At which strain along [111] under uniaxial stress does the uniaxial stress of CeO2 (fluorite) come to -1.35 GPa, within 0.20 GPa? Calculations with SevenNet-0 in SevenNet 0.13.0 answer this. Runs are possible at -2, -1, +1 and +2 % only.

At +1 %, the first calculation gives 1.19 GPa. The value so far is too high. Since more stretching needs more tensile stress, the search moves to -2 %, which gives -2.51 GPa. A straight line through the last two runs reaches the target at about -1.1 %. The nearest available setting is -1 %, and it gives -1.22 GPa. This lies within the tolerance, so the search stops here.